Screening crystals that contain samarium by formation energy

Which of 9 crystals that contain samarium has a formation energy of -1.4454 eV/atom, to within 0.0800 eV/atom? The formation energy is calculated for one candidate at a time, with PBEsol in the unnamed code. The table below lists the mean nearest-neighbour distance of every candidate, taken from earlier calculations.

| candidate | structure | mean nearest-neighbour distance (Å) |
|---|---|---|
| SmGa3Pt | I-4m2 | 2.643 |
| SmCoBiF | P4/nmm | 2.528 |
| Li2NdSm | Heusler | 3.314 |
| SmCoSbF | P4/nmm | 2.477 |
| PaBa2SmO6 | Fm-3m | 2.356 |
| SmCoAsF | P4/nmm | 2.382 |
| NdSm | NiAs type | 3.560 |
| NdSmZn2 | Heusler | 3.127 |
| NdSmMg2 | Heusler | 3.362 |

Previous work on crystals that contain samarium shows that a larger mean nearest-neighbour distance mostly comes with a higher formation energy, which gives us a sensible order in which to try the candidates.

Our first candidate, SmCoAsF, gives -1.9167 eV/atom. The result is below the target, so we move to a crystal with a larger mean nearest-neighbour distance. We choose SmCoBiF (2.528 Å), which gives -1.4854 eV/atom. This crystal meets the requirement, so no further candidates need to be checked.